### Screening crystals of four elements by refractive index at 193 nm

To find which of 8 crystals of four elements comes within 0.020 of a refractive index at 193 nm of 1.973, I ran SCAN+rVV10 in VASP for one candidate at a time. Structure relaxation was done earlier, with r2SCAN.

For each candidate, the band gap is known from previous calculations:

| candidate | band gap (eV) |
|---|---|
| CuSeCN (P6_3mc) | 2.01 |
| CuCNO (P6_3mc) | 1.61 |
| CuTeCN (P6_3mc) | 1.50 |
| CaAg2SiS4 (I222) | 0.82 |
| CuCSN (P6_3mc) | 2.16 |
| GaCd2AgO4 (I-42m) | 0.00 |
| CaAu2SiS4 (I222) | 1.39 |
| GaCd2AgO4 (Ama2) | 0.00 |

The choice of candidates rests on earlier results for crystals of four elements: those with a larger band gap mostly have a lower refractive index at 193 nm.

CuCNO comes first. The calculation gives 1.782. That is too low, so the next candidate has a smaller band gap: CaAg2SiS4, at 0.82 eV. It gives 2.220. A straight line through the last two results puts the target at a band gap of about 1.27 eV. Of those left, CaAu2SiS4 comes nearest (1.39 eV), and it gives 2.155. That is too high, so the next candidate has a larger band gap: CuTeCN, at 1.50 eV. It gives 1.962. So this crystal is the one that was wanted, and no further candidates need to be checked.